The aim was to find, among 9 crystals that contain arsenic, one whose elastic constant C44 is 37.67 GPa to within 1.00 GPa, calculating candidates one after another with PBE in the unnamed plane-wave code.

From earlier calculations, the candidates have the following values of volume per atom.

```
candidate    structure  volume per atom (Å³)
K4ZnAsP            R3m                  36.2
Cs4RbCa2As3     I4/mmm                  39.9
In2SbAs            R3m                  33.0
Al2SbAs            R3m                  26.7
GaBSbAs           P3m1                  21.2
Ga2SbAs            R3m                  26.9
In3Sb2As          P3m1                  34.2
Ga2InAs2N         P3m1                  21.3
Al2AsP             R3m                  22.1
```

For crystals that contain arsenic, earlier results show a lower elastic constant C44 mostly where the volume per atom is larger, so this trend guides the search. The search began with K4ZnAsP, with a result of 4.60 GPa. The result is under the target, so the next choice was GaBSbAs, with its smaller volume per atom of 21.2 Å³. It gives 39.27 GPa. The last two results, taken on a straight line, call for a volume per atom near 21.9 Å³, and the best match remaining, Al2AsP with 22.1 Å³, gives 38.23 GPa. This is within the tolerance, so the crystal sought has been found after three runs.